I ask which of 15 crystals of three elements has a Young's modulus of 110.72 GPa, within 8.00 GPa, and calculate the Young's modulus for one candidate at a time with PET-OMat-S+D3(BJ) in UPET 0.3.1. The following table collects the volumes per atom of the candidates, taken from earlier calculations.

```
candidate     structure  volume per atom (Å³)
Lu2ZnS4          spinel                  22.0
Ga3Te2Se             Cm                  28.2
SbAsSe3            Pnma                  25.1
Cd6SeS5           P-62m                  20.8
SnSeS              P3m1                  24.1
MgZnSe2             R3m                  24.3
ZnPbI4             P3m1                  35.8
Sn2Se3S              Cm                  25.1
LiTlC      half-Heusler                  14.0
GaIn3Se4             Cm                  28.1
ScAlN2             Pmmn                   9.8
In2SbAs            P3m1                  31.8
MgSiN2             P3m1                  10.8
LiZnAs     half-Heusler                  16.7
Ga2TeS            P-6m2                  25.7
```

In earlier results for crystals of three elements, crystals with a larger volume per atom mostly had a lower Young's modulus. I rely on this when picking the next candidate.

A first calculation, for SnSeS, gives a Young's modulus of 50.23 GPa.

Since the result lies below the target, I choose a candidate with a smaller volume per atom. It is Lu2ZnS4 (22.0 Å³), and the result is 81.17 GPa.

The linear estimate through the last two points is a volume per atom of 20.0 Å³. The nearest candidate still open is Cd6SeS5, with 20.8 Å³. The result is 43.76 GPa.

Contrary to the rule of thumb, Cd6SeS5 lands further from the target. The volume per atom evidently does not decide everything, and the search goes on. To bring the value up I take LiZnAs, whose volume per atom of 16.7 Å³ is smaller. It yields 115.12 GPa.

This is the crystal I was looking for.